Among 10 crystals of space group Pm, we look for one with a maximum zone-centre phonon frequency without LO shift within 20 cm⁻¹ of 329 cm⁻¹. Calculations with MACE-MPA-0 in MACE are run for one candidate at a time.

We begin from earlier calculations, which give the following bulk modulus for the candidates.

<table>
<tr><th>candidate</th><th>bulk modulus (GPa)</th></tr>
<tr><td>Ti7IrSi8</td><td>145.6</td></tr>
<tr><td>Pd4SiGe3</td><td>116.0</td></tr>
<tr><td>Ni3RuSiGe3</td><td>141.1</td></tr>
<tr><td>TaSiC2</td><td>169.9</td></tr>
<tr><td>SiGe2SnO8</td><td>212.2</td></tr>
<tr><td>Ni4SiSn3</td><td>98.2</td></tr>
<tr><td>CoIr3Si4</td><td>188.2</td></tr>
<tr><td>Mg3Zn5Te8</td><td>41.9</td></tr>
<tr><td>ZrHfTi2Se8</td><td>57.4</td></tr>
<tr><td>Al2Ga2SbP3</td><td>78.0</td></tr>
</table>

Earlier results for crystals of space group Pm show that those with a higher bulk modulus mostly have a higher maximum zone-centre phonon frequency without LO shift. This guides the choice. The search starts with Ti7IrSi8, which gives 388 cm⁻¹. Too high. A lower bulk modulus should help, so the next candidate is Pd4SiGe3, with a bulk modulus of 116.0 GPa. It gives 290 cm⁻¹. A linear estimate based on the last two results points to a bulk modulus of about 127.8 GPa. We take Ni3RuSiGe3, whose bulk modulus of 141.1 GPa is closest among those left, and get 318 cm⁻¹. The search is therefore complete after three runs, and this crystal is the answer.